The electron affinity was to come to 3.90 eV, within 0.08 eV, for one of 10 films that contain sulfur. The candidates were calculated singly with PBEsol in VASP.

The candidates, with their band gap from earlier calculations, were as follows.

```
candidate       crystal structure                    film  band gap (eV)
SiSnSO3(010)                    –   9 Å, S at the surface            1.2
Mg4CdS5(100)                I-4m2                   6.0 Å            2.6
GeSnTeS(11-20)                R3m                   4.1 Å            1.0
YCuSO(11-20)                  R3m                   9.5 Å            1.6
GaInTeS2(010)                Imm2                   7.5 Å            2.0
CaFeSO(11-20)              P6_3mc                   5.6 Å            0.2
Cd3Se2S(010)                 Imm2                  12.7 Å            1.2
MgZnS2(11-20)                 R3m                   3.9 Å            3.2
K2Na4S3(111)                    –  11 Å, K at the surface            1.5
Sc2SnS2O3(001)                  –  10 Å, S at the surface            0.7
```

Earlier results for films that contain sulfur showed that those with a larger band gap mostly had a smaller electron affinity. This guided the choice of candidates.

1. The first candidate was Sc2SnS2O3(001), with an electron affinity of 5.69 eV.
2. The result was too high. Next came GaInTeS2(010), with a larger band gap of 2.0 eV, which gave 3.20 eV.
3. A straight line through the last two results put the target at a band gap of about 1.6 eV. Of the candidates left, YCuSO(11-20) came nearest, at 1.6 eV, and gave 2.54 eV.
4. Against the rule of thumb, YCuSO(11-20) took the result further from the target. The band gap was clearly not the only factor, and the search continued. Being too low, the result pointed to a smaller band gap. GeSnTeS(11-20) (1.0 eV) was calculated next and gave 3.84 eV.

This one fell within the tolerance and was taken as the result of the search for 3.90 eV.